Question: at which pressure does the mean nearest-neighbour distance of Zn2Al3InO8 (R-3m) reach 1.916 Å, within 0.002 Å? I answer it with r2SCAN calculations in GPAW 26.7.0. The settings available to me are 0, 4, 8 and 12 GPa, and no others.

Starting point: 0 GPa, giving 1.947 Å.

The last result is too high, and pressure usually brings the atoms closer together. I therefore chose 4 GPa as the next setting. Result: 1.935 Å.

Taking the last two points as a straight line puts the target at roughly 10.3 GPa, so I go to 12 GPa, the nearest setting. It gives 1.915 Å.

Close enough to 1.916 Å. I stop the search after three runs.